Setting the biaxial strain in the (001) plane to get the target density for NbSiAs (P4/nmm)

The question was what biaxial strain in the (001) plane brings the density of NbSiAs (P4/nmm) to 6.46 g/cm³, give or take 0.02 g/cm³. I searched for the answer with MACE-MPA-0 in MACE. The settings available to me are -2, -1, 0, +1 and +2 %, and nothing in between.

My first run, at 0 %, gave 6.60 g/cm³. The value so far was too high. Since stretching a crystal usually lowers its density, I knew which side to go to, and the next run at +1 % gave 6.51 g/cm³. A linear estimate from the two latest runs gives about +1.6 %. The nearest available setting is +2 %, and there the result was 6.43 g/cm³. I ended without a setting that works. +1 % and +2 % are adjacent settings whose results bracket 6.46 g/cm³, yet both miss the tolerance. +2 % comes closest at 6.43 g/cm³, and interpolating linearly puts the target near +1.6 %.